Which pressure gives W3MoO12 (P4mm) the wanted lattice parameter a

For W3MoO12 (P4mm), the pressure is varied until the lattice parameter a reaches 7.38 Å, within 0.01 Å. Each value comes from PBEsol in GPAW. Runs are restricted to 0, 4, 8, 12 and 16 GPa, and no other settings can be requested.

A first run at 0 GPa yields 7.49 Å.

So far the result is too high. It is known that pressure usually shortens the lattice parameters, so 4 GPa is the next setting to try. It gives 7.46 Å.

The last two runs, joined by a straight line, point to about 14.7 GPa. The closest setting we can use is 16 GPa, giving 7.34 Å.

A straight line through the last two runs reaches the target at about 12.0 GPa. The nearest available setting is 12 GPa, which gives 7.38 Å.

The result lies within the tolerance, and the search ends after four runs.

The following table gives every run from this page in the order it was made.

```
pressure (GPa)	a (Å)
0	7.49
4	7.46
16	7.34
12	7.38
```